# Search over strain along [001] under uniaxial stress for a target density of Ba2HfTiO6 (P4/mmm)

The target was a density of 7.42 g/cm³ for Ba2HfTiO6 (P4/mmm), with a tolerance of 0.01 g/cm³, and the setting to find was the strain along [001] under uniaxial stress. All runs used PBEsol in the unnamed plane-wave code. Runs were possible at -1.5, -0.75, 0, +0.75 and +1.5 % and at no other settings.

I started at 0 %, which gave 7.36 g/cm³. With the result too low, I used the fact that stretching a crystal usually lowers its density to pick the side of the next step. −0.75 % gave 7.39 g/cm³.

Drawing a straight line through the last two results put the target at roughly −1.50 %, so I ran the closest available setting, −1.5 %. It gave 7.42 g/cm³. Since that was close enough to 7.42 g/cm³, no further runs were needed.